We calculate the ionisation energy of SiGe2 (C2/c) with PBEsol in CP2K at several values of the thickness of a hydrogen-capped film with (001) faces until it equals 4.133 eV within 0.010 eV. All structures had been relaxed with r2SCAN first. The calculations can be run at 6.5, 9.7, 12.9 and 16.2 Å and at no other setting.

The run at 6.5 Å comes out at 4.279 eV.

With the extreme setting the value is too high, which leaves settings on one side only. 9.7 Å comes next and gives 4.129 eV.

The result is close enough to 4.133 eV, so the search is complete after two runs.